## Finding the biaxial strain in the (0001) plane that gives SiO2 (P3_221) the wanted minimum optical phonon frequency

To find the biaxial strain in the (0001) plane that brings the minimum optical phonon frequency of SiO2 (P3_221) to 128.7 cm⁻¹, within a tolerance of 1.0 cm⁻¹, a sequence of PBEsol calculations was run with the unnamed plane-wave code. Only the settings -2, -1, 0, +1 and +2 % are accessible to the calculations, which restricts the comparison to these points.

The search begins at −1 %, where the result is 124.3 cm⁻¹. This value is too low, and since a single run cannot show which direction to take, a second run is made at 0 %, giving 119.5 cm⁻¹. A straight line through the last two runs reaches the target at about −1.9 %, and the nearest available setting, −2 %, gives 128.8 cm⁻¹. The result is therefore close enough to the target, and the search concluded after three runs.

All of the runs mentioned in this section appear in the table below, listed in the order they were performed.

```
strain (%)  min. optical phonon at Γ (cm⁻¹)
−1                                    124.3
0                                     119.5
−2                                    128.8
```